The task is to find which of 13 crystals of space group Cm that contain sulfur has a maximum zone-centre phonon frequency without LO shift of 455.4 cm⁻¹, to within 5.0 cm⁻¹. We work through the candidates one by one. The calculations use Stillinger-Weber in LAMMPS 22 Jul 2025.

The following table gives the bulk modulus of every candidate, taken from earlier calculations.

| candidate | bulk modulus (GPa) |
|---|---|
| Cd5SeS4 | 59 |
| Zn3Cd3SeS5 | 70 |
| Hg5SeS4 | 65 |
| Cd5HgSe3S3 | 58 |
| Zn5SeS4 | 82 |
| Cd4Te2SeS | 48 |
| Cd7Te5SeS | 46 |
| Zn4HgSe2S3 | 77 |
| Cd3HgTeS3 | 57 |
| Hg6TeSe2S3 | 57 |
| Cd3TeSeS | 51 |
| Cd2HgSeS2 | 60 |
| Cd4TeSeS2 | 54 |

I used a trend from earlier results for crystals of space group Cm that contain sulfur. In these, a higher bulk modulus mostly comes with a higher maximum zone-centre phonon frequency without LO shift. For Cd7Te5SeS, the first candidate, we get 341.1 cm⁻¹. That value is too low. We move to a higher bulk modulus and take Zn3Cd3SeS5, whose bulk modulus is 70 GPa. The result is 438.4 cm⁻¹. A linear estimate from the last two results gives a bulk modulus of about 74 GPa. Zn4HgSe2S3 is the closest of the remaining candidates, with 77 GPa. It gives 456.0 cm⁻¹. That matches the target of 455.4 cm⁻¹ within the tolerance. The search ends with this crystal.